Finding the share of Ga replaced by Al that gives GaAs (zinc blende) a set lattice parameter a

The task was to find the share of Ga replaced by Al that brought the lattice parameter a of GaAs (zinc blende) to 5.6788 Å, within 0.0009 Å. Calculations were done with AM05 in VASP. Only the settings 0, 25, 50, 75 and 100 % were accessible to the calculations.

Starting at 25 %, we obtained 5.6761 Å.

The value was below the target, and the direction was not yet known, so we tried 50 % next. This gave 5.6807 Å.

No available setting reached the target of 5.6788 Å within the tolerance. It lay between the results for the neighbouring settings 25 % and 50 %, of which 50 % was closer at 5.6807 Å. Drawing a straight line between the two gave about 40 %.